The question for CoIr2Ru3 (C2/m) is at which biaxial strain in the (100) plane its volume per atom reaches 12.98 Å³, within 0.02 Å³. We answer it with PBEsol calculations in VASP. The calculations can be done at -1, -0.5, 0, +0.5 and +1 % and at no other settings.

At 0 %, the starting point, the result is 13.09 Å³.

Our current value was too high. Physics helps here: stretching a crystal usually gives it more volume. That fixes the side of the next setting, -0.5 %, and the run there gave 12.99 Å³.

That meets the target of 12.98 Å³ within the tolerance, which ends the search after two runs.